Target: a volume per atom of 44.9 Å³ ± 0.5 Å³ for RbPbI2Br (Pmmm). The setting varied is pressure, and each run is an r2SCAN calculation in VASP. The available settings are limited to 0, 1.5, 3 and 6 GPa.

At 1.5 GPa, the starting point, the result is 41.6 Å³. The current value is too low, and pressure lowers the volume per atom. The search therefore continued with 0 GPa, which produced 45.1 Å³. The result falls within the tolerance, which completes the search.